Calculations with rev-vdW-DF2 in Quantum ESPRESSO are run on 12 crystals of three elements, one after the other, until one has a maximum zone-centre phonon frequency without LO shift of 1538.4 cm⁻¹ within 30.0 cm⁻¹.

The candidates and their known mean atomic mass are listed here.

| candidate | structure | mean atomic mass (u) |
|---|---|---|
| In2SeS | R3m | 85.17 |
| ZrMoSe4 | P-6m2 | 83.84 |
| BAsN2 | R3m | 28.44 |
| BiBrO | P4/nmm | 101.63 |
| Al2TeSe | P-6m2 | 65.13 |
| GaInS2 | Cm | 62.17 |
| SnPb3O6 | R3 | 83.63 |
| In2SeS | P-6m2 | 85.17 |
| NbBO4 | Cmmm | 27.95 |
| GeSn2Se6 | P-31m | 87.10 |
| Ga2TeSe | P-6m2 | 86.50 |
| GeSnO2 | P4/nmm | 55.83 |

Earlier data on crystals of three elements show a trend. A higher mean atomic mass mostly comes with a lower maximum zone-centre phonon frequency without LO shift.

A first calculation on GaInS2 gives 314.3 cm⁻¹.

To bring the value up, a crystal with a lower mean atomic mass is chosen. This is NbBO4 (27.95 u), which gives 1538.5 cm⁻¹.

That is within the tolerance, so this crystal is the one sought. The search took two runs.